# Search for the pressure that yields a target minimum direct gap in InAlN2 (P3m1)

A target minimum direct gap of 0.98 eV for InAlN2 (P3m1), within 0.01 eV, is approached by varying the pressure, with each run computed using PBE in VASP. The accessible settings were limited to 0, 1.5, 3, 4.5 and 6 GPa, and no intermediate values were considered.

The first run, at 0 GPa, gives 0.88 eV.
The value from the first run at an extreme setting was found to be too low, which left settings on one side only. 1.5 GPa was taken next and gave 0.90 eV.
A straight line through the last two runs reaches the target at about 7.5 GPa. The nearest available setting, 6 GPa, gives 0.98 eV.
The result falls within the tolerance, and the search was terminated at this point.